The pressure is sought at which the lattice parameter a of Cd5HgTe6 (C2/m) comes to 21.8752 Å, to within 0.0300 Å. Runs use PET-MAD-S 1.6 with UPET 0.3.1. Calculations are available only at 0, 1, 2, 3 and 4 GPa.

A first calculation at 3 GPa yields 21.9985 Å.

The last result is too high. As pressure usually shortens the lattice parameters, the next candidate is 4 GPa, whose run gives 21.8863 Å.

This satisfies the tolerance. No more settings are tried.